The target is a volume per atom of 9.92 Å³ for HfB2 (P6/mmm), within 0.01 Å³. To find the strain along [0001] under uniaxial stress that gives it, runs with r2SCAN in VASP were made. At present, runs can be set up at 0, +1, +2 and +3 % only.

The first run, at +2 %, gives 9.99 Å³.

Because stretching a crystal usually gives it more volume, a value that is too high calls for a move toward +1 %. The run there gives 9.92 Å³. The target of 9.92 Å³ is met within the tolerance, and no further runs are needed.